At which share of Al replaced by Pb does the lattice parameter c of LaAlO3 (R-3c) reach 13.132 Å, within 0.040 Å? This is answered by calculations with r2SCAN in the unnamed plane-wave code. The setting can take only the values 0, 7.14, 12.5 and 25 %, and each run uses one of these.

At 12.5 %, the starting point, the result is 13.318 Å. This is too high. One run does not show which direction to take, so a second run is made at 25 %, giving 14.130 Å. A linear estimate gives about 9.6 %. The next run uses the nearest available setting, 7.14 %, and yields 13.220 Å. The direction was right, but the value is still short of the target. A run further along, at 0 %, gives 13.110 Å. This agrees with the target of 13.132 Å to within the tolerance, which ends the search after four runs. If the runs are interpolated, the setting that gives exactly 13.132 Å is about 1.43 %.